## Memo: strain along [100] under uniaxial stress needed to reach a target effective hole mass for W2Mo2Se3S5 (Pm)

To find the strain along [100] under uniaxial stress that brings the effective hole mass of W2Mo2Se3S5 (Pm) to 0.762 mₑ (within 0.005 mₑ), a series of PBE+D3(BJ) calculations was run in VASP. Runs are available only at -2.4, -1.2, 0, +1.2 and +2.4 %.

A first calculation at 0 % returns 0.797 mₑ. Too high. With only one point the direction is unclear, so +1.2 % was tried next, giving 0.759 mₑ. Result within tolerance: +1.2 %, giving 0.759 mₑ. Runs made: two runs.